# Which strain along [100] under uniaxial stress brings the minimum direct gap of OsSb2 (Pnnm) to a set value?

Which strain along [100] under uniaxial stress gives OsSb2 (Pnnm) a minimum direct gap of 1.07 eV, to within 0.01 eV? Runs with GLLB-SC in GPAW 26.7.0 settle the question. The crystal structures were relaxed with r2SCAN before these calculations. For this task, you pick your runs from -2, -1, 0, +1 and +2 % and from nothing else.

The first run, at 0 %, gives 0.96 eV. This lies too low. To learn which way the value moves, a second run at +1 % follows, giving 0.88 eV. A straight line through the two latest points meets the target at roughly -1.4 %. At -1 %, the nearest setting, the result is 1.01 eV. A linear estimate from the last two runs points to about -1.9 %. You take the closest setting, -2 %, and get 1.07 eV. This lies within the tolerance, so the search stops.